## Search over pressure for a target mean nearest-neighbour distance of Al (P6_3/mmc)

The aim is a mean nearest-neighbour distance of 2.796 Å for Al (P6_3/mmc), within 0.003 Å, and the pressure needed for it is determined by calculation (PET-OMAD-S, UPET 0.3.1). The choice of setting is confined to 0, 1.5, 3 and 6 GPa, as runs cannot be performed anywhere else.

A first run was made at 1.5 GPa, giving 2.816 Å. The result so far is too high. Given that pressure usually brings the atoms closer together, the appropriate next setting is 6 GPa, and the value obtained with it is 2.771 Å. According to a straight line through the last two points, the target lies at about 3.5 GPa. A run at the nearest setting, 3 GPa, yielded 2.795 Å. The tolerance is met, so the search is ended here.